LiNbS2 (P6_3/mmc): setting the mean nearest-neighbour distance by pressure

The question is which pressure brings the mean nearest-neighbour distance of LiNbS2 (P6_3/mmc) to 2.4989 Å, within 0.0030 Å. Calculations with PBE in VASP 6.6.1 answer it. The available settings are 0, 2, 4 and 8 GPa. No others can be run.

Starting at 0 GPa yields 2.5158 Å. So far the result is too high. Since pressure usually brings the atoms closer together, the next setting is 2 GPa. It gave 2.5007 Å. This is close enough to 2.4989 Å. The search is complete.